**Locating a crystal with a specified formation energy among crystals of space group R3m**

Which of the 9 crystals of space group R3m has a formation energy of −0.59 eV/atom, to within 0.02 eV/atom? The formation energy is calculated for one candidate at a time with PBE in CP2K 2026.2. Earlier calculations give the following values of mean nearest-neighbour distance for the candidates.

```
candidate    mean nearest-neighbour distance (Å)
Al4Sb3As3P4                                2.487
Al2Ga2InP5                                 2.401
GaIn4As2P3                                 2.568
AlInAsP                                    2.499
In7As3P4                                   2.610
AlGa2In2Sb5                                2.745
B2PN                                       1.696
ZnSnBi2                                    2.841
BaTiO3                                     2.057
```

In earlier results for crystals of space group R3m, crystals whose mean nearest-neighbour distance is larger mostly have a formation energy that is higher as well. This trend steers the search. For the first candidate, BaTiO3, the result is −3.09 eV/atom. Too low. The next choice is ZnSnBi2, whose mean nearest-neighbour distance of 2.841 Å is larger, and it yields 0.07 eV/atom. The last two results, joined by a straight line, indicate a mean nearest-neighbour distance of around 2.677 Å. The closest candidate still available is In7As3P4 (2.610 Å). Its result is −0.25 eV/atom. From the last two results, a linear estimate places the target at about 2.365 Å in mean nearest-neighbour distance. Among those left, Al2Ga2InP5 is nearest, with 2.401 Å, and returns −0.47 eV/atom. The search ends here without a match. On the basis of the results so far and the rule guiding the search, the wanted crystal should have a mean nearest-neighbour distance between 2.057 Å and 2.401 Å, but none of the candidates not yet calculated falls in that range. The closest result was that of Al2Ga2InP5, at −0.47 eV/atom.